Using HSE06 in the unnamed code, we searched for the strain along [111] under uniaxial stress at which the Fermi velocity of HfN (rock salt) equalled 12.283 ×10⁵ m/s within 0.010 ×10⁵ m/s. Calculations were limited to the settings -1.2, 0, +1.2 and +2.4 %.

The search started with a run at 0 %, which gave 12.404 ×10⁵ m/s.

As the first value was too high and its trend unknown, a second run was made at +2.4 %, which gave 12.164 ×10⁵ m/s.

A straight line through the last two runs reached the target at about +1.2 %. The nearest available setting was +1.2 %, which gave 12.277 ×10⁵ m/s.

With the result inside the tolerance around the target of 12.283 ×10⁵ m/s, the search finished after three runs.

The following table summarises the runs in the order in which they were done.

| strain (%) | mean Fermi velocity (×10⁵ m/s) |
|---|---|
| 0 | 12.404 |
| 2.4 | 12.164 |
| 1.2 | 12.277 |